Calculations with PET-OMat-S in UPET are run on one candidate at a time to find which of 10 crystals of space group Pmm2 has a Young's modulus of 218.61 GPa, within 10.00 GPa. The table below shows the mean nearest-neighbour distance of every candidate, as known from earlier calculations.

```
candidate	mean nearest-neighbour distance (Å)
Zr2HfVN4	2.206
Zn3Pt3Sn2	2.688
Ti4Al2BiSb	2.830
ZnAg2Au	2.848
FeCoNi	2.474
TaCrMo2P4	2.430
TiNbAl2Cu4	2.661
Ni6PtRu	2.526
Ta3Mn3Sb2	2.610
Mn2Ni3Pd2Pt	2.604
```

Among crystals of space group Pmm2, earlier results indicate that a larger mean nearest-neighbour distance mostly goes with a lower Young's modulus, so the search was steered by the mean nearest-neighbour distance of each candidate.

1. The first candidate is TiNbAl2Cu4, which gives 140.49 GPa.
2. Being below the target, this calls for a smaller mean nearest-neighbour distance. The next candidate is therefore FeCoNi, whose mean nearest-neighbour distance of 2.474 Å leads to 167.67 GPa.
3. Since the value lies below the target, the search moves to a smaller mean nearest-neighbour distance and takes TaCrMo2P4 (2.430 Å), which yields 303.38 GPa.

For this search, the expected mean nearest-neighbour distance lay between 2.430 Å and 2.474 Å, as indicated by the results so far and by the rule used to choose candidates. Since no untried candidate has a mean nearest-neighbour distance in that window, the search was ended there. The closest value came from FeCoNi, at 167.67 GPa.